Calculations with PET-OMat-S in UPET 0.3.1 determine the volume per atom of 12 crystals of space group I-42m that contain selenium, one at a time, until one comes to 29.7 Å³, within 0.3 Å³. The mean atomic mass is already known for each candidate:

\begin{tabular}{lr}
\hline
candidate & mean atomic mass (u) \\
\hline
InCd2AgSe4 & 95.4 \\
Ga2FeSe4 & 73.0 \\
In4GeSb2Se & 106.8 \\
MgIn2Se4 & 81.4 \\
Ga2NiSe4 & 73.4 \\
CoCu2SnSe4 & 77.6 \\
Mg2GaCuSe4 & 62.2 \\
Mg2GaAgSe4 & 67.8 \\
CoCu2GeSe4 & 71.8 \\
CdAg2SnSe4 & 95.3 \\
Ag3AsSe4 & 89.3 \\
CdAg2GeSe4 & 89.6 \\
\hline
\end{tabular}

The choice among crystals of space group I-42m that contain selenium is guided by earlier results. Within crystals of space group I-42m that contain selenium, a higher mean atomic mass mostly comes with a larger volume per atom.

First, Ga2NiSe4 is calculated: 24.2 Å³. The target lies above this value, so InCd2AgSe4, at a higher mean atomic mass of 95.4 u, is calculated next: 29.5 Å³. This is the crystal that was looked for, and the search ends.